Among 10 crystals of space group Imm2 that contain carbon, one with a maximum zone-centre phonon frequency without LO shift of 458.26 cm⁻¹, within 2.00 cm⁻¹, was sought. Candidates were calculated one after another with PET-MAD-S 1.6, using UPET. Earlier calculations had given the mean nearest-neighbour distance for each candidate, listed in the table below.

```
candidate,mean nearest-neighbour distance (Å)
Si4GeC5,1.8935
Zr2NbCN2,2.2543
Si4SnC,2.2046
Zr2HfCN2,2.2904
Ti2NbCN2,2.1322
TiNb2CN2,2.1601
HfTaNbC3,2.2399
Hf2NbCN2,2.2377
Hf2Nb3SiCN3,2.2343
GeSn4C,2.4921
```

Among crystals of space group Imm2 that contain carbon, a larger mean nearest-neighbour distance had mostly gone with a lower maximum zone-centre phonon frequency without LO shift in earlier results. The choice was guided by this.

1. The calculation for HfTaNbC3, the starting candidate, gave 619.19 cm⁻¹.
2. A candidate with a larger mean nearest-neighbour distance was needed because the result was too high. GeSn4C, with 2.4921 Å, gave 457.12 cm⁻¹.

This was the crystal sought, and the search ended after two runs.